Which of 11 crystals that contain carbon has a density of 8.5 g/cm³, within 0.2 g/cm³? We calculate the density with PET-OMat-S in UPET, one candidate after another.

The mean atomic mass of each candidate is already known and appears in the following table.

| candidate | structure | mean atomic mass (u) |
|---|---|---|
| Ga2Fe3Co3C | P4mm | 55 |
| ZrNbC2 | P-3m1 | 52 |
| Mg3ZnC4N8 | R-3m | 19 |
| SiGe2Sn3C2 | P3m1 | 69 |
| VMnC2 | Amm2 | 32 |
| Si7Ge3SnC | Cm | 45 |
| Na2VCS | P-6m2 | 28 |
| Ta2Nb3V2C7 | R3m | 59 |
| Ti2Ta3Sn2C3 | P3m1 | 91 |
| Zr3CN | R-3 | 60 |
| Cd4CBr4 | I4/mmm | 87 |

Earlier results for crystals that contain carbon show that those with a higher mean atomic mass mostly have a higher density. This guides the choice of candidates.

For the first candidate, Zr3CN, the calculation yields 6.6 g/cm³.

The value falls short of the target, so we move to Cd4CBr4, whose mean atomic mass of 87 u is higher. It gives 6.4 g/cm³.

With Cd4CBr4, the search moves away from the target instead of toward it, so the mean atomic mass is not the only factor. To bring the result up, we take a crystal with a higher mean atomic mass, namely Ti2Ta3Sn2C3 at 91 u. Its result is 8.4 g/cm³.

The value lies within the tolerance, so this is the crystal in question and no further candidates need checking.